One at a time, 13 films with (11-20) faces are calculated with revPBE+D3(BJ) in VASP 6.6.1 until one has an electron affinity of 4.56 eV, within 0.04 eV. Before these calculations, all structures had been relaxed with PBE.

Earlier calculations supply the following values of band gap:

```
candidate	crystal structure	film	band gap (eV)
MgZnSeS(11-20)	P3m1	8.1 Å	2.702
Ge3Sn(11-20)	R3m	6.4 Å, H-capped	0.986
Cd2SeS(11-20)	P3m1	4.3 Å	2.325
MgCdSeS(11-20)	R3m	8.4 Å	2.272
In2SbP(11-20)	R3m	8.9 Å	0.914
CaAl2Ge2(11-20)	P-3m1	4.2 Å	0.792
AlInAs2(11-20)	R3m	6.3 Å	0.506
Zn2SeS(11-20)	R3m	7.9 Å	2.217
AlBAs2(11-20)	R3m	3.7 Å	1.507
GaIn2SbAs2(11-20)	P3m1	8.8 Å	0.837
AlGaInAs3(11-20)	P3m1	6.3 Å	0.489
GaAlAs2(11-20)	R3m	12.2 Å	1.040
AlGaCu2O4(11-20)	P-3m1	7.4 Å	0.911
```

In earlier results for films with (11-20) faces, band gap and electron affinity mostly move in opposite directions, a larger band gap coming with lower values of electron affinity. The next candidate is chosen accordingly.

The search starts with Ge3Sn(11-20): 3.61 eV. That is too low, so a crystal with a smaller band gap comes next: AlGaInAs3(11-20), with 0.489 eV. It gives 4.54 eV. This crystal is the one looked for, found after two runs.